# Finding a target minimum direct gap within crystals that contain sodium

Which of 8 crystals that contain sodium has a minimum direct gap of 3.22 eV, within 0.05 eV? The minimum direct gap is calculated for one candidate at a time with AM05 in ABINIT. All structures used here were relaxed beforehand with PBEsol.

For all candidates, the mean atomic mass is known in advance, as given in the following table.

```
candidate,structure,mean atomic mass (u)
NaTaN2,R-3m,58
NaNO2,Imm2,17
Na2ClF,R-3m,25
Na2BrF,R-3m,36
NaAuO2,Cmcm,63
Na4SeS,P4/mmm,34
Na2IF,R-3m,48
Na2S,antifluorite,26
```

The choice of the next candidate follows a tendency seen in earlier results for crystals that contain sodium, where a higher mean atomic mass mostly goes with a smaller minimum direct gap. A first calculation for Na2IF yields 1.92 eV. The value falls short of the target, so we turn to a lower mean atomic mass and calculate Na2ClF (25 u), which yields 4.37 eV. From the last two results, a linear estimate suggests a mean atomic mass of about 36 u. We therefore calculate Na2BrF, whose mean atomic mass of 36 u is the closest left, and obtain 3.19 eV. With this result, the crystal sought has been found, after three runs in total.